The task here is to find the pressure at which AlB5P6 (Amm2) has a density of 2.30 g/cm³, allowing 0.01 g/cm³ either way. The calculations use PBE+D3(BJ) in the unnamed plane-wave code. I can only run the calculation at the following settings: 0, 0.5, 1 and 2 GPa.

I start with a run at 1 GPa and obtain 2.34 g/cm³. My result is too high at this point. Since pressure raises the density, the next setting should be 0.5 GPa. It gives 2.30 g/cm³. The run at 0.5 GPa gives 2.30 g/cm³ and so meets the target. I stop here.